Goal of this search: a density of 4.60 g/cm³ for YC2 (I4/mmm), with a tolerance of 0.02 g/cm³. The setting varied is pressure. Calculations use r2SCAN+SOC in the unnamed plane-wave code. We may pick from 0, 3, 6 and 12 GPa. No other setting can be run.

We start at 0 GPa. The result is 4.49 g/cm³.
Here the result is too low. It is known that pressure raises the density. Following this, we try 3 GPa. It yields 4.60 g/cm³.
The result matches 4.60 g/cm³ within the tolerance. We stop here.